I looked for the biaxial strain in the (001) plane at which the volume per atom of GeTe (Pnma) hits 27.36 Å³ (tolerance 0.07 Å³), using r2SCAN+rVV10 in VASP. Runs are only available at -1, 0, +1 and +2 %.

I started at 0 % and got 26.88 Å³. Since stretching a crystal usually gives it more volume and the value so far is too low, +2 % is the next setting to try. It gives 27.79 Å³. The last two runs, joined by a straight line, put the target near +1.1 %. The closest available, +1 %, gives 27.33 Å³. That meets the target of 27.36 Å³ within the tolerance, so no further runs are needed.